# Finding the biaxial strain in the (0001) plane at which ZnCr4SiC2 (P-6m2) attains a chosen volume per atom

The aim here is to find at which biaxial strain in the (0001) plane the volume per atom of ZnCr4SiC2 (P-6m2) comes to 10.69 Å³, within 0.02 Å³. I answer this with PET-OMAD-S calculations in UPET. Calculations can be carried out only at the following settings: -1.6, -0.8, 0, +0.8 and +1.6 %.

I started the search at 0 %, which gave 10.48 Å³. The value obtained so far was too low. Since stretching a crystal usually gives it more volume, I chose +0.8 % as the next setting, which gave 10.59 Å³. A straight line through the last two runs reaches the target at about +1.53 %. The nearest available setting is +1.6 %, which gave 10.69 Å³. This lies within the tolerance around the target of 10.69 Å³, so I ended the search after three runs.